Task: find the pressure at which the lattice parameter c of CuSn3 (C2/m) reaches 8.11 Å, within 0.01 Å. Calculations use PBEsol in GPAW. Runs are possible at 0, 2, 4 and 6 GPa only.

We begin at 0 GPa and get 8.25 Å. The value so far is too high. Since pressure usually shortens the lattice parameters, the next setting is 2 GPa. It gives 8.18 Å.

By a straight line through the last two results, the target lies at about 4.0 GPa. Closest setting: 4 GPa. It gives 8.11 Å. The target was 8.11 Å. This result is within the tolerance, so the search stops.